# Targeting a specified mean nearest-neighbour distance in Nb2VN3 (P-6m2) through control of biaxial strain in the (0001) plane

This search seeks the biaxial strain in the (0001) plane for which Nb2VN3 (P-6m2) has a mean nearest-neighbour distance of 2.201 Å, with a tolerance of 0.001 Å. Each run is a CHGNet 0.3.0 calculation performed in the chgnet package. Calculations are available only at the following settings: 0, +1.2, +2.4 and +3.6 %.

The search begins at +2.4 %, where the result is 2.194 Å.

So far the value is too low. It is known that stretching a crystal usually moves its atoms apart. The search therefore moves to +3.6 %, and the result is 2.201 Å. This value satisfies the tolerance, and the search therefore ends.